Target: a minimum direct gap of 4.47 eV, within 0.20 eV, among 11 crystals that contain silicon. Each candidate is calculated in turn with HSE06 in Quantum ESPRESSO 7.5. The crystal structures were relaxed beforehand with PBEsol. The table lists the known mean atomic mass of every candidate.

| candidate | structure | mean atomic mass (u) |
|---|---|---|
| OsSi | P2_13 | 109.2 |
| SiC | P6_3mc | 20.0 |
| ZnAg2SiS4 | I-4 | 54.7 |
| SiC | zinc blende | 20.0 |
| SiO2 | I4_1/amd | 20.0 |
| TiSiO4 | F-43m | 23.3 |
| SiO2 | P6_222 | 20.0 |
| Li2ZnSiS4 | I-4 | 29.4 |
| SiC | wurtzite | 20.0 |
| SiCO4 | C222_1 | 17.3 |
| ScAlSi2O7 | C2 | 21.8 |

Among crystals that contain silicon, a higher mean atomic mass has mostly gone with a smaller minimum direct gap in earlier results. The search uses this as a guide.

SiC (zinc blende) comes first and gives 5.77 eV. The value is above the target. A candidate with a higher mean atomic mass, TiSiO4 at 23.3 u, gives 6.15 eV. The rule of thumb fails for TiSiO4, whose result moved away from the target. So the mean atomic mass alone does not determine the outcome. The search continues. Since the value exceeds the target, ZnAg2SiS4 follows, with a higher mean atomic mass (54.7 u) and a result of 2.89 eV. The last two results, joined by a straight line, point to a mean atomic mass of about 39.5 u. The nearest candidate left is Li2ZnSiS4 (29.4 u), which gives 4.44 eV. This lies within tolerance, so this crystal is the one sought.